Which of the crystals that contain cadmium reaches the wanted effective hole mass

The search covers 11 crystals that contain cadmium and looks for an effective hole mass of 0.16 mₑ, allowing 0.03 mₑ. Candidates are calculated singly with rSCAN, using VASP. Structural relaxation was carried out earlier with r2SCAN, and the relaxed structures served as input for these calculations.

As a starting point, the workflow draws on earlier calculations of the band gap, listed here for every candidate.

```
candidate	structure	band gap (eV)
Cd4Hg2Te4SeS	C2	0.4
Mg3Zn2Cd3Te8	Pm	1.6
In2CdSeS3	P1	1.8
CaBe6CdS8	P-42m	3.4
ZnCd3HgTe4Se	C222	0.7
In2CdSe2S2	C2	1.6
La2CdNiO6	R-3	1.5
CdPb2Te3	P-3m1	0.3
Mg3Zn2Cd3Se8	Pm	1.7
MgCd5SeS5	P31m	1.8
ZnBeCd3Te4Se	C222	1.4
```

The choice is guided by earlier results for crystals that contain cadmium, where the effective hole mass is mostly larger when the band gap is larger. Beginning with ZnBeCd3Te4Se, the workflow obtains an effective hole mass of 0.25 mₑ. With the last result too high, ZnCd3HgTe4Se is chosen next for its smaller band gap of 0.7 eV. Its calculation gives 0.16 mₑ. This crystal satisfies the target within the tolerance, which ends the search after two runs.